Question: what thickness of a film with (010) faces gives ZnSiN2 (Pna2_1) an electron affinity of 3.58 eV, within 0.01 eV? The runs below use PBE as implemented in GPAW. The settings I can compute are limited to 6.3, 9.5, 12.6 and 15.8 Å.

Run one, at 6.3 Å: 3.75 eV. My first run used the setting at one end of the range, and its result came out too high. That leaves only settings on one side, so I ran 12.6 Å next, which gives 3.59 eV. It matches the target of 3.58 eV within the tolerance. Search complete.